**Target volume per atom of BaSr3Pb4 (Cm) by varying the biaxial strain in the (001) plane**

At which biaxial strain in the (001) plane does the volume per atom of BaSr3Pb4 (Cm) reach 37.950 Å³, within 0.050 Å³? Calculations with PET-MAD-S 1.6 in UPET answer this. No setting other than -1, -0.5, 0, +0.5 and +1 % can be run.

The run at +0.5 % comes first and gives 38.482 Å³. With the value too high and given that stretching a crystal usually gives it more volume, the search continues at −0.5 %: 37.931 Å³. That matches 37.950 Å³ within tolerance, so the search stops here, after two runs. Between the runs, an interpolation puts exactly 37.950 Å³ near −0.466 %.